### Finding the share of N replaced by As that gives Al2Ga3InN6 (Cm) a target lattice parameter c

This search looks for the share of N replaced by As at which Al2Ga3InN6 (Cm) reaches a lattice parameter c of 6.56 Å, within 0.06 Å. I ran the calculations with SevenNet-0 in SevenNet 0.13.0. I can only run calculations at the following settings: 0, 33.3, 66.7, 83.3 and 100 %.

I began with a run at 33.3 %, which gave 5.95 Å. With the value too low and only one run done, I chose 0 % as a probe. It gave 5.28 Å. A straight line through the last two runs reaches the target at about 64 %. The nearest available setting is 66.7 %, which gave 6.40 Å. From a straight line through the last two runs I expected the target near 76 %. The run at 83.3 %, the nearest setting, gave 6.56 Å. With 6.56 Å at 83.3 %, the target of 6.56 Å is met after four runs.

The following table gives each run I performed, in the order in which it was done.

| share replaced (%) | c (Å) |
|---|---|
| 33.3 | 5.95 |
| 0 | 5.28 |
| 66.7 | 6.40 |
| 83.3 | 6.56 |